Picking out one of the films with (100) faces by its ionisation energy

So here's the problem: of 14 films with (100) faces, which one has an ionisation energy of 6.0 eV, to within 0.1 eV? We'll compute the ionisation energy one candidate at a time, with HSE06@PBE in GPAW. We took the structures as relaxed with PBE and then ran the calculations on them. Earlier calculations give us the band gap for each candidate. They are collected here:

| candidate | crystal structure | film | band gap (eV) |
|---|---|---|---|
| Nb2O5(100) | C2/m | 19.4 Å | 3.383 |
| ZrO2(100) | P4_2/nmc | 16.3 Å | 5.422 |
| AlIn2AsP2(100) | Imm2 | 4.2 Å | 2.588 |
| Al5As4P(100) | Imm2 | 6.0 Å | 0.929 |
| SnO2(100) | rutile | 9.7 Å | 2.975 |
| Sr2ZrSnO6(100) | I4/m | 8.7 Å | 4.236 |
| Al2GaAs3(100) | Imm2 | 6.1 Å | 0.960 |
| HfO2(100) | Pca2_1 | 10.6 Å | 5.922 |
| LiBeP(100) | P4/nmm | 5.4 Å | 1.481 |
| Ge4Se5S3(100) | C2 | 10.2 Å | 2.147 |
| GaPSe4(100) | I-4 | 12.0 Å | 2.206 |
| Si4GeSn(100) | Imm2 | 6.0 Å, H-capped | 1.793 |
| Al6Sb2AsP3(100) | C2 | 6.1 Å | 0.998 |
| HgWTeO6(100) | P-42_1m | 8.0 Å | 3.725 |

Among films with (100) faces, a larger band gap has mostly gone with a higher ionisation energy in earlier results, so we can use the band gap as a guide.

So we try ZrO2(100) first, and the ionisation energy is 6.9 eV. Since that's too high, we look for a smaller band gap. For Sr2ZrSnO6(100) the band gap is 4.236 eV, and the result is 7.3 eV. Against what the rule of thumb suggests, Sr2ZrSnO6(100) takes us further from the target, which shows the band gap isn't the whole story. Since that's too high, we look for a smaller band gap. For AlIn2AsP2(100) the band gap is 2.588 eV, and the result is 5.9 eV. This is close enough to the target of 6.0 eV, so the search can stop with this crystal.